**Tuning the minimum direct gap of Li2TaNbO6 (R3) by biaxial strain in the (0001) plane**

Calculations with PBE in SIESTA 5.4.2 determine the biaxial strain in the (0001) plane at which the minimum direct gap of Li2TaNbO6 (R3) comes to 3.810 eV, within 0.010 eV. Runs are available only at 0, +1.5, +3 and +4.5 %.

A first calculation at 0 % yields 4.032 eV. The starting setting lay at the limit of the range, and its value exceeded the target. All remaining candidates lay on one side of it. +3 % was tried next and gave 3.913 eV. By a straight line through the two latest values, the target lies at about +5.6 %. At +4.5 %, the nearest setting, the result is 3.806 eV. The target of 3.810 eV is met within the tolerance, and the search is complete.